We want the thickness of a film with (111) faces at which Zr (fcc) has a density of states near the Fermi level of 1.675 states/eV per atom, give or take 0.030 states/eV per atom. To find it we run PBEsol calculations with Quantum ESPRESSO 7.5. Now, runs can be done at 5.1, 7.7, 10.3 and 12.9 Å, but not at any other setting.

First we try 12.9 Å. That gives 1.401 states/eV per atom.

An extreme setting was tried first, and its value is too low. The search therefore moves to the remaining side, starting with 10.3 Å, which yields 1.582 states/eV per atom.

The last step helped but fell short, so the next run is at 5.1 Å, further along. It gives 1.913 states/eV per atom.

The target is somewhere between 5.1 Å and 10.3 Å. We pick 7.7 Å, which lies between them, and that gives 1.695 states/eV per atom.

So we have hit the target of 1.675 states/eV per atom within the tolerance, and it took four runs in total.

To keep track of everything, the table below collects every run described above, in the order it was made.

| thickness (Å) | DOS within 0.2 eV of the Fermi level (states/eV per atom) |
|---|---|
| 12.9 | 1.401 |
| 10.3 | 1.582 |
| 5.1 | 1.913 |
| 7.7 | 1.695 |